Candidates are drawn from 11 crystals that contain palladium, and for each in turn the net spin moment per atom is calculated with revPBE in FLEUR MaX-R8.1. The aim is a value of 1.39 μB, within 0.07 μB. The geometries were taken from an earlier relaxation with PBE.

Values of the density of states near the Fermi level from earlier calculations are given for each candidate in the table below.

| candidate | DOS within 0.2 eV of the Fermi level (states/eV per atom) |
|---|---|
| Mn3NiPdPt (Pmm2) | 0.457 |
| Mn2CoPd (P4/mmm) | 0.464 |
| MnFePd6 (P4/mmm) | 0.716 |
| FePd (P4/mmm) | 0.679 |
| Fe3NiPdPt (Pmm2) | 0.586 |
| Co3NiPdPt (Pmm2) | 1.156 |
| NiPdPt2 (Pmmm) | 1.516 |
| Mn2PdPt (P4/mmm) | 0.517 |
| NiPd (R-3m) | 1.594 |
| Fe3Co2Pd (Cmmm) | 0.940 |
| CoNi2Pd (F-43m) | 1.211 |

Among crystals that contain palladium, a higher density of states near the Fermi level has mostly gone with a smaller net spin moment per atom in earlier results, and the choice is guided by this. Starting with NiPdPt2, one obtains 0.43 μB. With the result below the target, Fe3Co2Pd follows, having a density of states near the Fermi level of 0.940 states/eV per atom, which is lower. Its result is 2.08 μB. A linear estimate from the last two results places the target near a density of states near the Fermi level of 1.181 states/eV per atom. The closest remaining candidate is Co3NiPdPt, at 1.156 states/eV per atom, which yields 1.16 μB. The density of states near the Fermi level of the wanted crystal should lie between 0.940 states/eV per atom and 1.156 states/eV per atom, on the evidence of the results so far and the rule behind the search. No untried candidate is to be found there, so the search stopped after three runs. The nearest result was 1.16 μB, for Co3NiPdPt.